### Finding the biaxial strain in the (010) plane at which KTaCu2Se4 (Ama2) attains a chosen in-plane stress

At what biaxial strain in the (010) plane does KTaCu2Se4 (Ama2) reach an in-plane stress of -1.044 GPa, within 0.100 GPa? I addressed this with a series of PET-MAD-S 1.6 calculations in UPET. Calculations can be carried out only at the following settings: -2, -1, +1 and +2 %.

The initial calculation at -1 % resulted in -0.495 GPa.

The value obtained so far was too high. Since more stretching needs more tensile stress, I chose -2 % as the next setting, which gave -1.053 GPa.

With this value inside the tolerance, I stopped the search after two runs in total.